## NiCu2Sn (Pmmn): adjusting biaxial strain in the (001) plane to reach a required volume per atom

At which biaxial strain in the (001) plane does the volume per atom of NiCu2Sn (Pmmn) reach 13.39 Å³, within 0.03 Å³? This is answered by calculations with PET-MAD-S 1.6 in UPET 0.3.1. Runs can be carried out at 0, +1.5, +3 and +4.5 %, and at no other setting.

The first run, at +4.5 %, gives 13.97 Å³. The current value is too high, and stretching a crystal usually gives it more volume. Accordingly, +3 % is chosen next. It gives 13.77 Å³.

A straight line through the last two points puts the target near +0.2 %. We run at 0 %, the nearest available setting, and obtain 13.38 Å³. This meets the target of 13.39 Å³ within the tolerance. The search is complete.

The table that follows summarizes every run above, ordered as performed.

```
strain (%)	volume per atom (Å³)
4.5	13.97
3	13.77
0	13.38
```